Among 10 crystals that contain selenium, I look for one with an effective hole mass of 0.42 mₑ, allowing 0.03 mₑ either way. Each candidate is calculated separately with rev-vdW-DF2 in VASP 6.6.1.

From earlier calculations I already know the band gap of each candidate:

| candidate | structure | band gap (eV) |
|---|---|---|
| W3MoSe8 | Pmm2 | 0.881 |
| Bi2Sb2Te3SeS2 | Cm | 0.511 |
| WMoSe4 | P-3m1 | 0.831 |
| BiSb5Te3Se4S2 | P1 | 0.405 |
| Hf4Se7S | P3m1 | 0.320 |
| Ge2Sn6Te2Se5S | Pm | 0.617 |
| Ge4Se3S | P2_1 | 0.758 |
| AlSe | P-6m2 | 1.192 |
| WMo3Se3S5 | Pm | 0.801 |
| ScBiSeO2 | Cmcm | 0.918 |

For crystals that contain selenium, earlier results suggest that the effective hole mass is mostly larger where the band gap is larger. I let this guide the search. First I calculate WMo3Se3S5, which gives 0.87 mₑ. The result lies above the target. Next I take Hf4Se7S, with a smaller band gap of 0.320 eV, and obtain 0.26 mₑ. From the last two results, a straight line suggests a band gap near 0.446 eV. I take BiSb5Te3Se4S2, the nearest of those left at 0.405 eV, and obtain 0.22 mₑ. Contrary to the rule of thumb, BiSb5Te3Se4S2 takes the value further from the target. Evidently the band gap does not decide everything, and I continue. Since the value is too low, I choose a crystal with a larger band gap, namely Ge2Sn6Te2Se5S at 0.617 eV. Its result is 0.32 mₑ. The value falls short of the target, so I move to Ge4Se3S, whose band gap of 0.758 eV is larger. The calculation gives 0.43 mₑ. With this crystal I have found the one with 0.42 mₑ, after five runs in all.